## A step-by-step search among films that contain silver for a target work function

We have 13 films that contain silver. We want one with a work function of 5.553 eV, give or take 0.050 eV. Each candidate is calculated separately with PBEsol in VASP 6.6.1. The next table shows one known value per candidate. It is the mean nearest-neighbour distance, taken from earlier calculations.

<table>
<tr><th>candidate</th><th>crystal structure</th><th>film</th><th>mean nearest-neighbour distance (Å)</th></tr>
<tr><td>Al4Ag(10-11)</td><td>R-3m</td><td>5.0 Å</td><td>2.6042</td></tr>
<tr><td>Al3Ag(111)</td><td>Cu3Au type</td><td>7.0 Å</td><td>2.8453</td></tr>
<tr><td>AlAg4(10-11)</td><td>R-3m</td><td>5.0 Å</td><td>2.6781</td></tr>
<tr><td>AgW3(111)</td><td>–</td><td>7 Å, Ag at the surface</td><td>2.6154</td></tr>
<tr><td>Zr4CuAg(100)</td><td>C2/m</td><td>11.4 Å</td><td>2.8250</td></tr>
<tr><td>Ag2Au3(001)</td><td>Immm</td><td>7.2 Å</td><td>2.8062</td></tr>
<tr><td>Ti2Ag2SiGe(100)</td><td>Pmn2_1</td><td>5.7 Å</td><td>2.5459</td></tr>
<tr><td>Al2CoAg(110)</td><td>P4/mmm</td><td>6.0 Å</td><td>2.5156</td></tr>
<tr><td>BaAg2As2(100)</td><td>I4/mmm</td><td>9.0 Å</td><td>2.7229</td></tr>
<tr><td>AgAu(11-20)</td><td>R-3m</td><td>8.6 Å</td><td>2.7927</td></tr>
<tr><td>LaScAg2(110)</td><td>–</td><td>10 Å, La at the surface</td><td>2.9113</td></tr>
<tr><td>AgO(101)</td><td>P4_2/mmc</td><td>11.1 Å</td><td>2.0653</td></tr>
<tr><td>NiCu2Ag(110)</td><td>P4mm</td><td>5.7 Å</td><td>2.4454</td></tr>
</table>

Earlier work on films that contain silver gives us a hint. If the mean nearest-neighbour distance is larger, the work function is mostly smaller. We follow this hint when choosing. First we calculate LaScAg2(110). The result is 2.612 eV. The value lies below the target. The next candidate should have a smaller mean nearest-neighbour distance. AgO(101) has 2.0653 Å, and it gives 5.533 eV. AgO(101) is the answer. It gives 5.533 eV, which meets the target of 5.553 eV. This took two runs.